Dependence of the band gap of MnWO4 (P2/c) on biaxial strain in the (100) plane

At what biaxial strain in the (100) plane does MnWO4 (P2/c) have a band gap of 1.27 eV, within 0.01 eV? Calculations with r2SCAN+rVV10 in VASP 6.6.1 answer this. Relaxed structures served as input, obtained beforehand with PBEsol. The data cover the settings 0, +1.5, +3 and +4.5 % and no others.

The search begins at +1.5 %, with a result of 1.20 eV. Since one run cannot show the direction, a second is made at 0 % after this low value. It returns 1.15 eV. The last two runs, joined by a straight line, point to roughly +3.6 %. +3 % is the closest setting available and yields 1.27 eV. That result meets the target of 1.27 eV within the tolerance, so no further runs are needed.